**Finding the biaxial strain in the (100) plane that gives Fe7Ni (Pmmm) the wanted density of states near the Fermi level**

Goal: find the biaxial strain in the (100) plane at which the density of states near the Fermi level of Fe7Ni (Pmmm) reaches 1.17 states/eV per atom, within 0.01 states/eV per atom. Calculations with PBEsol in GPAW answer this. The settings open to us are limited to -2, -1, 0, +1 and +2 %.

The first run, at −1 %, gives 1.23 states/eV per atom. Too high, with no direction known from one run. Second run at −2 %: 1.24 states/eV per atom. Reversing direction, the run at +1 % gives 1.17 states/eV per atom. Close enough to 1.17 states/eV per atom, and the search stops here.